To find which of 10 films that contain potassium has an ionisation energy of 5.947 eV within 0.100 eV, I calculated the candidates one by one with PBE in CP2K. Each candidate's band gap was already available from earlier calculations. I list them here.

<table>
<tr><th>candidate</th><th>crystal structure</th><th>film</th><th>band gap (eV)</th></tr>
<tr><td>KInTe2(101)</td><td>I4/mcm</td><td>8.5 Å</td><td>1.342</td></tr>
<tr><td>KLaTi2O6(100)</td><td>I-42m</td><td>8.3 Å</td><td>2.209</td></tr>
<tr><td>KYS2(11-20)</td><td>R-3m</td><td>8.1 Å</td><td>2.518</td></tr>
<tr><td>KNa2AuO2(001)</td><td>Pnnm</td><td>4.0 Å</td><td>1.427</td></tr>
<tr><td>CsKY2F8(11-20)</td><td>–</td><td>8 Å, Cs at the surface</td><td>6.444</td></tr>
<tr><td>K2NaCl3(11-20)</td><td>P-3m1</td><td>8.6 Å</td><td>4.290</td></tr>
<tr><td>KAlF4(100)</td><td>–</td><td>7 Å, F at the surface</td><td>6.362</td></tr>
<tr><td>K2TiF6(10-10)</td><td>P-3m1</td><td>10.1 Å</td><td>4.755</td></tr>
<tr><td>K5Br2Cl3(100)</td><td>C2/m</td><td>19.9 Å</td><td>3.662</td></tr>
<tr><td>K3Ca3C3S2O7F3(11-20)</td><td>–</td><td>8 Å, S at the surface</td><td>3.288</td></tr>
</table>

For films that contain potassium, earlier calculations show that the ionisation energy mostly rises with the band gap: a larger band gap usually comes with a higher ionisation energy. This guided my choice.

The ionisation energy of KInTe2(101), the first candidate, is 4.752 eV. Because this is too low, I picked KLaTi2O6(100) next, with a larger band gap (2.209 eV). The calculation yields 5.911 eV. The search therefore ends here, with this crystal as the one sought.